Among 12 crystals that contain lutetium, we look for one with a Drude plasma energy of 6.53 eV, within 0.10 eV. The Drude plasma energy is calculated with PBE in VASP 6.6.1 for one candidate after another. We start from values of volume per atom that were already calculated for every candidate:

| candidate | volume per atom (Å³) |
|---|---|
| LuGa2Ni2C (I4/mmm) | 14.966 |
| LuHg (CsCl type) | 24.457 |
| LuAu (CsCl type) | 22.104 |
| LuPd2 (I4/mmm) | 18.635 |
| LuAu2 (I4/mmm) | 20.345 |
| LuS (rock salt) | 19.440 |
| LuAg2 (I4/mmm) | 20.706 |
| LuNi2P2C (I4/mmm) | 13.265 |
| LuInAu2 (Heusler) | 20.834 |
| LuPb2 (I4/mmm) | 28.857 |
| LuGa3 (Cu3Au type) | 18.778 |
| LuCoC2 (Amm2) | 11.506 |

To choose the next candidate, we use a trend seen in earlier results for crystals that contain lutetium: where the volume per atom is larger, the Drude plasma energy is mostly higher as well.

1. Our first candidate, LuAu2, has a Drude plasma energy of 5.14 eV.
2. The value lies below the target. Moving to a larger volume per atom, we calculate LuHg, whose volume per atom is 24.457 Å³, and get 5.14 eV.
3. Too low, then, and so the next candidate should have a larger volume per atom. We take LuPb2 (28.857 Å³) and find 6.52 eV.

This value is within the tolerance, so this crystal is the one we wanted.